This search looks for the biaxial strain in the (100) plane that gives TaNbV2O10 (Pm) a static permittivity of 47.18, within 3.00. Each run is a calculation with PBEsol in the unnamed code. Runs were possible at a fixed set of values, namely -2.4, -1.2, 0 and +2.4 %.

We start at +2.4 %. The result is 82.01. The first result, from an end of the range, was too high. All remaining settings lie on one side of it. The next choice is 0 %. That run returns 46.73. The value falls within the tolerance. With two runs, the search is complete. Interpolating between the calculated points gives about +0.03 % for exactly 47.18.